This section determines the share of In replaced by Ga that brings the lattice parameter c of In2AsN (Pmn2_1) to 5.889 Å, to within 0.020 Å, using PBE as implemented in VASP 6.6.1. Calculations are available only at the settings 0, 25, 50, 75 and 100 %.

The initial run is made at 75 % and gives 6.079 Å. This is too high. A single run does not show which way the setting should move, so a second run is made at 25 %. It gives 6.145 Å. The value moved away from the target. The search therefore turns to the other side, and a run at 100 % gives 5.888 Å. Since this value is within the tolerance of the target value, no further runs are needed.